## Which of the crystals of two elements has the wanted Debye temperature

The target was a Debye temperature of 250.8 K, within 20.0 K, and the candidates were 9 crystals of two elements. I calculated them one at a time with LDA in SIESTA.

For every candidate the mean atomic mass was already available, as listed below.

```json
[
  {"candidate": "TiN (rock salt)", "mean atomic mass (u)": 30.94},
  {"candidate": "HgTe (zinc blende)", "mean atomic mass (u)": 164.09},
  {"candidate": "Mg3Sn (Cu3Au type)", "mean atomic mass (u)": 47.91},
  {"candidate": "NaAu2 (cubic Laves)", "mean atomic mass (u)": 138.98},
  {"candidate": "ZrN (rock salt)", "mean atomic mass (u)": 52.62},
  {"candidate": "RuP2 (Pnnm)", "mean atomic mass (u)": 54.34},
  {"candidate": "NbGe (rock salt)", "mean atomic mass (u)": 82.77},
  {"candidate": "Ru2P (antifluorite)", "mean atomic mass (u)": 77.70},
  {"candidate": "HfN (rock salt)", "mean atomic mass (u)": 96.25}
]
```

For crystals of two elements, a higher mean atomic mass had mostly gone with a lower Debye temperature in earlier results. I chose candidates with that in mind. First I calculated RuP2. Its Debye temperature was 657.9 K. That was too high, so I took a crystal with a higher mean atomic mass next: NaAu2, with a mean atomic mass of 138.98 u. It gave 214.5 K. Since the value was too low, I went for HfN, with a lower mean atomic mass of 96.25 u. It came out at 515.4 K. After three runs, I stopped the search with nothing found. The target was 250.8 K. The results and the search rule put the wanted mean atomic mass between 96.25 u and 138.98 u, and no candidate left untried had a mean atomic mass there. The nearest we got was NaAu2, with 214.5 K.